The question is at which biaxial strain in the (001) plane the volume per atom of SiC (I-4m2) reaches 10.41 Å³, within 0.02 Å³. It is answered by calculations with PBEsol in the unnamed code. At settings other than -2, -1, 0, +1 and +2 %, no runs could be done.

At 0 %, the first calculation yields 10.54 Å³. It is known that stretching a crystal usually gives it more volume. With the current value too high, the search therefore moves to −1 %, where the result is 10.40 Å³. With this value the tolerance is met, and the search is complete. The interpolated setting for exactly 10.41 Å³ is about −0.93 %.